# Crystals of space group C2: search for a given density

The question was which of 10 crystals of space group C2 has a density of 6.0 g/cm³, within 0.2 g/cm³. We calculated the density for one candidate at a time with r2SCAN in the unnamed plane-wave code. We used the known mean atomic mass of the candidates, listed here.

```
candidate      mean atomic mass (u)
Sc4AlInN6                        34
Zn2Ge2Sb3P                       84
AgAu2Pt3                        181
MgZn3Se2S2                       55
Al2Cu2TeS3                       51
Mg2ZnCd2HgTe6                   109
Al3Ga2InSb4P2                    74
Hg4GeSnSe8                      116
Cu5Sn                            73
Ga2Cu2Se3S                       67
```

Earlier results for crystals of space group C2 showed that those with a higher mean atomic mass mostly have a higher density. This guided the choice of candidates.

1. First calculated was AgAu2Pt3, with a density of 18.5 g/cm³.
2. This was too high, so a crystal with a lower mean atomic mass came next: MgZn3Se2S2, whose mean atomic mass is 55 u. It gave 4.2 g/cm³.
3. Following a straight line through the last two points, we aimed for a mean atomic mass of about 71 u. The nearest remaining crystal, Cu5Sn at 73 u, gave 9.2 g/cm³.
4. A straight line through the last two results put the target at a mean atomic mass of about 61 u. The nearest remaining candidate was Ga2Cu2Se3S (67 u), which gave 5.3 g/cm³.

The search ended without a match. Based on the results so far and the rule that guided the search, the wanted crystal should have had a mean atomic mass between 67 u and 73 u, but none of the untried candidates fell in that range. The closest result was that of Ga2Cu2Se3S, at 5.3 g/cm³.